To find the pressure that gives ZnSnO2 (P2_1/m) a lattice parameter c of 7.36 Å within 0.02 Å, I ran MACE-MPA-0+D3(BJ) calculations in MACE. The available settings for runs are 0, 5, 10 and 15 GPa, and no others.

The first setting is 0 GPa. The result is 7.48 Å. The value so far is too high. Since pressure usually shortens the lattice parameters, the next run was 10 GPa, which gave 7.24 Å. The linear estimate from the last two runs is about 5.0 GPa. The closest setting available is 5 GPa, giving 7.37 Å. That is within the tolerance of the target, so the search ends here.